# Target longitudinal speed of sound of AlInAs2 (R3m): determination of the biaxial strain in the (0001) plane

Target: a longitudinal speed of sound of 4.78 km/s for AlInAs2 (R3m), within 0.01 km/s, set by biaxial strain in the (0001) plane. Runs use PBEsol in Quantum ESPRESSO. The choice of setting is restricted to -1, 0, +1 and +2 %.

The first run, at 0 %, gives 4.72 km/s.

This is too low, and one run does not show which way to go, so a second run follows at +2 %. It gives 4.59 km/s.

By a straight line through the last two results, the target lies at about -0.9 %. Run at the nearest setting, -1 %: 4.78 km/s.

The target 4.78 km/s is met within the tolerance, which ends the search after three runs.